Which of 9 crystals of space group Imma has a longitudinal speed of sound of 4.07 km/s, within 0.10 km/s? The longitudinal speed of sound is calculated for one candidate at a time with PET-MAD-S 1.6 in UPET.

Values of the mean nearest-neighbour distance from earlier calculations are given for each candidate in the table below.

| candidate | mean nearest-neighbour distance (Å) |
|---|---|
| PtMoS4 | 2.4071 |
| ZnCuAu | 2.5890 |
| PtSnTe4 | 2.7515 |
| MgCuHg | 2.7010 |
| PtSnSe4 | 2.5577 |
| ZrAlAu | 2.7908 |
| Zr2SnN4 | 2.1200 |
| HfSnTe2S2 | 2.6566 |
| ZrHfIn2N4 | 2.2793 |

For crystals of space group Imma, earlier calculations indicate that the longitudinal speed of sound is mostly lower where the mean nearest-neighbour distance is larger. The selection of candidates follows this trend. For HfSnTe2S2, the first candidate, the longitudinal speed of sound comes out at 3.16 km/s. The result falls short of the target. The next candidate is therefore PtSnSe4, whose mean nearest-neighbour distance is smaller at 2.5577 Å, and it yields 3.25 km/s. The value lies below the target, so PtMoS4, whose mean nearest-neighbour distance of 2.4071 Å is smaller, is calculated next, giving 3.92 km/s. With the result below the target, ZrHfIn2N4 follows, having a mean nearest-neighbour distance of 2.2793 Å, which is smaller. Its result is 6.23 km/s. Outcome: no match found. The results gathered, taken together with the rule that steered the search, place the mean nearest-neighbour distance of the wanted crystal between 2.2793 Å and 2.4071 Å. No remaining candidate has a mean nearest-neighbour distance in that interval. Closest result: PtMoS4, with 3.92 km/s.